Picking a crystal by elastic constant C12 among crystals that contain chlorine

Using UPET with PET-OMat-S, candidates from 9 crystals that contain chlorine are calculated one by one until the elastic constant C12 matches 19 GPa within 1 GPa.

The table below lists the formation energy of every candidate, taken from earlier calculations.

| candidate | structure | formation energy (eV/atom) |
|---|---|---|
| Cs4NbBiCl12 | R-3m | -1.7669 |
| NaCl | rock salt | -1.9552 |
| Cd2BiCl | R-3m | -0.2847 |
| Ca10As5Br4Cl | R-3m | -1.6237 |
| Cs2CrAgCl6 | P-3m1 | -1.5681 |
| Mg3H2Cl4 | I4/mmm | -1.2925 |
| Li4NCl | R-3m | -0.9539 |
| CoNiPCl | P3m1 | -0.1537 |
| CsNiCl3 | P6_3/mmc | -1.3879 |

For crystals that contain chlorine, the formation energy and the elastic constant C12 mostly rise together in earlier results, with a higher formation energy going with a higher elastic constant C12. The choice below follows this.

Starting with Cs2CrAgCl6, the result is 7 GPa.

That is too low, so the next candidate should have a higher formation energy: Li4NCl, with -0.9539 eV/atom. It gives 24 GPa.

The last two results, joined by a straight line, point to a formation energy of about -1.1345 eV/atom. Of those left, Mg3H2Cl4 with -1.2925 eV/atom is nearest. It yields 19 GPa.

Mg3H2Cl4 meets the target of 19 GPa with 19 GPa, after three runs.